Using PBE in VASP, we calculate the product of resistivity and mean free path of 8 crystals of space group Imm2 one at a time until we find one that reaches 7.30 ×10⁻¹⁶ Ω m² within 0.20 ×10⁻¹⁶ Ω m².

The table below gives the volume per atom of every candidate, taken from earlier calculations.

| candidate | volume per atom (Å³) |
|---|---|
| Co3Ir | 11.953 |
| Ru3Os | 13.888 |
| CoIr3 | 13.852 |
| Al3Ni | 14.673 |
| Co3Re | 11.662 |
| TiAl3 | 16.206 |
| ZrTi3 | 18.881 |
| TaAl3 | 16.416 |

Our choice is guided by earlier results for crystals of space group Imm2, in which a larger volume per atom mostly went along with a larger product of resistivity and mean free path. Our first choice is ZrTi3, for which we obtain 12.70 ×10⁻¹⁶ Ω m². Since the result is too high, Al3Ni comes next. Its volume per atom of 14.673 Å³ is smaller. The calculation gives 9.49 ×10⁻¹⁶ Ω m². A straight line through the last two results puts the target at a volume per atom of about 11.802 Å³. Of the crystals left, Co3Re comes nearest, with 11.662 Å³, and it gives 7.19 ×10⁻¹⁶ Ω m². Since this is within the tolerance of the target, this crystal is the one we were looking for.